## How I found the biaxial strain in the (001) plane for a chosen band gap in TiPtSi (half-Heusler)

I searched for the biaxial strain in the (001) plane at which the band gap of TiPtSi (half-Heusler) comes to 0.85 eV, with a tolerance of 0.01 eV, running PBE in VASP 6.6.1. My runs are limited to -2.4, -1.6, -0.8 and 0 %, with nothing in between.

First I tried 0 %. That gives 0.88 eV. With the first run placed at one end of the range of settings and its result too high, all remaining candidates lie on a single side. Among them, -1.6 % comes next, and it gives 0.81 eV.

From a linear estimate on the last two runs, the target should be at about -0.69 %. I went with -0.8 %, the nearest option, and it gives 0.85 eV. That meets the target within the tolerance, after three runs.